GeSn (wurtzite): which strain along [11-20] under uniaxial stress gives a mean nearest-neighbour distance of 2.6829 Å, to within 0.0007 Å? Calculations with PET-OMat-S in UPET should answer this. Only -1.6, -0.8, 0, +0.8 and +1.6 % can be run, and nothing else is available.

At 0 % the result is 2.6899 Å. As the value is too high and stretching a crystal usually moves its atoms apart, the search moves to −0.8 %. This gives 2.6828 Å. Inside the tolerance, so search finished. Total: two runs.